The question here is which of 15 crystals of space group R-3m has a maximum zone-centre phonon frequency without LO shift of 720.4 cm⁻¹, within 20.0 cm⁻¹. The maximum zone-centre phonon frequency without LO shift is calculated with PET-MAD-S 1.6 in UPET, for one candidate at a time.

The bulk modulus of each candidate is already known from earlier calculations and is listed in the following table.

| candidate | bulk modulus (GPa) |
|---|---|
| Mg4AlSb | 44 |
| Hf2Nb3N5 | 231 |
| Ti3PtS8 | 50 |
| MgZnSe2 | 71 |
| ZnSiN2 | 249 |
| Sc4Te2Se | 69 |
| CdSn3S4 | 60 |
| ZrAlN2 | 239 |
| TaAlC2 | 252 |
| AlGa4N5 | 251 |
| TaNb6N7 | 249 |
| Hf2Mo2CN3 | 248 |
| Ca3MgC4N8 | 71 |
| CdPbS2 | 66 |
| Zr2Mo2C3N | 263 |

Previous calculations on crystals of space group R-3m indicate that the maximum zone-centre phonon frequency without LO shift is mostly higher where the bulk modulus is higher. This relation, limited to crystals of space group R-3m, is used to choose the next candidate. We begin with CdSn3S4, for which the calculation gives 239.7 cm⁻¹. Being too low, this points towards a higher bulk modulus. The candidate ZrAlN2, with a bulk modulus of 239 GPa, gives 734.2 cm⁻¹. With this value inside the tolerance, the crystal in question has been found.